**Rb4CuIrC4 (P-3m1): setting the mean nearest-neighbour distance by share of Rb replaced by Cs**

This brief seeks the share of Rb replaced by Cs that brings the mean nearest-neighbour distance of Rb4CuIrC4 (P-3m1) to 2.1512 Å within 0.0030 Å, using PBEsol in VASP 6.6.1. Runs can be performed only at 0, 25, 50, 75 and 100 %.

The search starts at 50 %, which gives 2.1836 Å. The value is too high. With only one run the direction is unknown, so a second run follows at 75 %, giving 2.1989 Å. That moved away from the target. Going the other way, to 0 %, gives 2.1521 Å. That meets the target of 2.1512 Å within the tolerance, and the search stops after three runs.